Screening crystals that contain chlorine for a chosen effective electron mass

Among 16 crystals that contain chlorine, I searched for one with an effective electron mass within 0.020 mₑ of 0.476 mₑ, calculating the candidates one at a time with PBE in FLEUR MaX-R8.1. I start from the band gaps obtained in earlier calculations, which the table below gives for each candidate.

| candidate | band gap (eV) |
|---|---|
| Sr2H2BrCl (P4mm) | 4.1 |
| CsRbInAgCl6 (F-43m) | 1.0 |
| GeSnPb2Cl8 (P2/m) | 2.6 |
| Cs5ICl4 (P4/mmm) | 4.1 |
| Na2HCl (R-3m) | 4.0 |
| LiAg3Br2Cl2 (P4mm) | 0.9 |
| BaSrCl4 (P4/mmm) | 5.1 |
| LaClO (P4/nmm) | 4.1 |
| RbCdCl3 (cubic perovskite) | 1.8 |
| Rb3BrCl2 (P-3m1) | 4.4 |
| RbPbCl3 (cubic perovskite) | 2.2 |
| CuCl (zinc blende) | 0.5 |
| Li6HgCl8 (Fm-3m) | 2.5 |
| LaH2Cl (P6/mmm) | 1.8 |
| CsNaCl2 (R-3m) | 4.6 |
| Cs6IClO2 (P-6m2) | 1.7 |

Among crystals that contain chlorine, earlier results show that those with a larger band gap mostly have a larger effective electron mass. I used this to guide the choice.

The first candidate is CuCl, and its effective electron mass comes out as 0.218 mₑ. Too low, so I looked for a larger band gap and took Li6HgCl8 (2.5 eV). The result is 0.488 mₑ. This crystal is the one I was looking for.